Our aim was to tune the strain along the line at right angles to a shortest lattice vector under uniaxial stress until the electron affinity of ZrHfBr2N2 (single layer) came within 0.006 eV of 4.654 eV. All runs were done in GPAW with LDA. The calculations could be done at 0, +1.5, +3 and +6 % only.

We started at +6 % and got 4.778 eV.

The value from the first run, at the extreme setting, was too high. With only one direction left to go, we moved on to +1.5 %. This run gave 4.666 eV.

Since the last step helped but did not reach the target, we continued to 0 %, which gives 4.635 eV.

We could not find a setting that hits 4.654 eV within the tolerance. It sits between the results of the neighbouring settings 0 % and +1.5 %. Of these, +1.5 % comes closest with 4.666 eV. Drawing a straight line between them suggests the target would be reached at about +0.9 %.

For reference, the following table collects every run described above in the order they were done.

| strain (%) | electron affinity (eV) |
|---|---|
| 6 | 4.778 |
| 1.5 | 4.666 |
| 0 | 4.635 |